Question: at which strain along [1-100] under uniaxial stress does the transverse strain of Sb3AsSe3 (R3m) reach −0.473 %, within 0.060 %? Calculations with LDA in VASP 6.6.1 answer it. Runs are available only at -2.4, -1.2, +1.2 and +2.4 %.

The search starts at +1.2 %. The result is −0.270 %. Current value: too high. It is known that a crystal that is stretched in one direction usually shrinks across it. That points to +2.4 %, which gives −0.506 %. That is close enough to −0.473 %. Search done after two runs.